We look for the biaxial strain in the (110) plane that brings the in-plane stress of AlB3N4 (P-4m2) to 15.997 GPa, to within 2.000 GPa, calculating with GFN1-xTB in tblite. Only the settings -3, -1.5, +1.5 and +3 % were available for the calculations.

Starting with +1.5 %, we get 7.821 GPa.

The value so far is too low. Since more stretching needs more tensile stress, the next setting should lie on the side that corrects this, so we try +3 %, which gives 14.822 GPa. The result is within the tolerance, so the search is complete after two runs in total.